### Screening films that contain indium for a wanted surface energy

Question: which of 11 films that contain indium has a surface energy of 0.34 J/m², within 0.04 J/m²? The surface energy is calculated for one candidate at a time, with SevenNet-0 in SevenNet.

Known mean nearest-neighbour distance values for the candidates, from earlier calculations:

```
candidate          crystal structure    film  mean nearest-neighbour distance (Å)
InCuO2(11-20)                   R-3m  10.1 Å                               1.9170
AgInTe2(110)                   I-42d   9.1 Å                               2.7726
In2O3(100)                      C2/m   5.8 Å                               2.1160
GaIn4Bi3As2(100)               I-4m2   6.9 Å                               2.7365
YSc2In2N5(100)                  C2/m   9.5 Å                               2.2081
Sc2AlIn2N5(010)                 Imm2   4.6 Å                               2.1424
ScAlInN3(11-20)                 P3m1   6.2 Å                               2.0057
AlIn2Sb2As(11-20)               P3m1   6.6 Å                               2.6433
In2CuAu3(110)                   P4mm   5.0 Å                               2.7789
GaInN2(010)                   Pmc2_1  17.5 Å                               2.0078
AlIn2AsP2(11-20)                P3m1  10.4 Å                               2.4671
```

Choice of candidate uses a trend from earlier results: among films that contain indium, those with a larger mean nearest-neighbour distance mostly have a lower surface energy.

Run 1 is GaIn4Bi3As2(100). Result: 0.29 J/m². The result is below target. Next comes AlIn2AsP2(11-20), whose mean nearest-neighbour distance is smaller at 2.4671 Å, and it gives 0.55 J/m². On a linear estimate, the required mean nearest-neighbour distance is about 2.6847 Å. The nearest remaining crystal, AlIn2Sb2As(11-20) with 2.6433 Å, gives 0.37 J/m². This crystal fits the target, and the search ends after three runs.